Tuning the ionisation energy of Cu2O (Pn-3m) by thickness of a film with (111) faces

Target: an ionisation energy of 4.89 eV (within 0.01 eV) for Cu2O (Pn-3m). The thickness of a film with (111) faces is varied and each setting is calculated with PBEsol in GPAW. The answer is limited to the computed settings, which are 4.9, 7.3, 9.8 and 12.2 Å.

The first run, at 12.2 Å, gives 4.82 eV. Because the first run, at the end of the range, gave too low a value, all remaining candidates lie on one side. The next is 9.8 Å, with a result of 4.89 eV. With this run the target of 4.89 eV is reached within the tolerance, after two runs in all.